Selecting among crystals of space group F-43m by volume per atom

Which of 9 crystals of space group F-43m has a volume per atom of 28.130 Å³, within 0.700 Å³? The candidates were calculated one at a time with PBEsol in Quantum ESPRESSO 7.5 to answer this.

The following table gives the known mean atomic mass of each candidate.

| candidate | mean atomic mass (u) |
|---|---|
| SrCaOsH6 | 36.00 |
| CsRbSnBr6 | 90.72 |
| MgSc4CdSe8 | 67.74 |
| CsLiNiF6 | 34.73 |
| TaAlNiAg | 93.62 |
| CsRbNiF6 | 43.45 |
| NaLiTi4O8 | 24.96 |
| CsNaNiF6 | 36.51 |
| CsKNiF6 | 38.30 |

Among crystals of space group F-43m, a higher mean atomic mass has mostly gone along with a larger volume per atom in earlier results, which served as a guide in this search.

1. The first candidate is CsNaNiF6, whose volume per atom comes out as 16.666 Å³.
2. The value is too low, which points to a crystal with a higher mean atomic mass, and MgSc4CdSe8, whose mean atomic mass is 67.74 u, yields 24.635 Å³.
3. Being too low, the result leads to CsRbSnBr6, a candidate with a higher mean atomic mass of 90.72 u. Its calculation gives 34.175 Å³.

After three runs, the search closes without finding the crystal. The rule that guided it, applied to the values obtained, calls for a mean atomic mass from 67.74 u to 90.72 u, but no remaining candidate has a mean atomic mass in that range. The closest value came from MgSc4CdSe8, which gave 24.635 Å³.